The aim is to find the pressure at which ZrWO5 (I4mm) has a lattice parameter c of 9.4044 Å, to within 0.0600 Å. I use LDA in VASP 6.6.1. Runs are available at 0, 2.5, 5, 7.5 and 10 GPa and at no other settings.

Run one, at 0 GPa: 9.6938 Å. My current result is too high, and pressure usually shortens the lattice parameters. I therefore chose 5 GPa and obtained 9.4048 Å. That is within the tolerance, so the search ends here.